Using r2SCAN in VASP, we calculate the effective electron mass of 13 crystals that contain gallium one by one until a value of 0.167 mₑ, within 0.020 mₑ, turns up.

We start from the band gap of each candidate, known from earlier calculations:

| candidate | structure | band gap (eV) |
|---|---|---|
| Al3GaSbAs3 | Amm2 | 0.502 |
| GaB2SbAs2 | I-4m2 | 0.383 |
| Li4AlGa3O8 | P1 | 4.360 |
| ZnGaIn3CdO8 | R3m | 1.771 |
| Al2GaPN2 | Cm | 0.489 |
| LaYGa2O6 | R32 | 4.565 |
| Li2GaInO4 | C2/m | 3.613 |
| Sc3GaN4 | Pm | 1.524 |
| Al3Ga2In3N8 | Pm | 1.550 |
| ScAlGaIn3N6 | Cm | 1.393 |
| Al2GaInO6 | R3 | 3.958 |
| Ga3InN4 | R3m | 0.910 |
| Al3GaIn4N8 | P3m1 | 0.913 |

For crystals that contain gallium, earlier results show that the effective electron mass is mostly larger where the band gap is larger. We let this guide the search.

The first candidate is ScAlGaIn3N6, with an effective electron mass of 0.201 mₑ. The value is above the target. A smaller band gap is therefore sought, and Al3GaIn4N8 (0.913 eV) is calculated next, giving 0.156 mₑ. That matches the target within the tolerance. This crystal is the one we were looking for.